### Finding the biaxial strain in the (001) plane that sets the mean nearest-neighbour distance of K2HfF6 (C2/c)

We ask at which biaxial strain in the (001) plane the mean nearest-neighbour distance of K2HfF6 (C2/c) reaches 2.207 Å, within 0.001 Å. PBEsol calculations in SIESTA answer this. Calculations are available only at -1, 0, +1 and +2 %.

We start at +2 %. This gives 2.212 Å. Because stretching a crystal usually moves its atoms apart, a result that is too high points to +1 %. That setting gives 2.207 Å. The target is reached within the tolerance. In total, two runs were made.